We look for the biaxial strain in the (001) plane at which the density of Mo3P (I-42m) reaches 9.088 g/cm³ within 0.008 g/cm³, and answer this with PBE calculations in VASP. Only the settings -0.5, 0, +0.5 and +1 % are open to calculation.

Our first run uses +1 % and returns 8.942 g/cm³. The value so far is too low. Since stretching a crystal usually lowers its density, the next run moves to +0.5 %, which gives 8.992 g/cm³. The last two runs, joined by a straight line, point to about -0.46 %. At -0.5 %, the nearest available setting, the result is 9.093 g/cm³. With this value inside the tolerance, no further run is needed.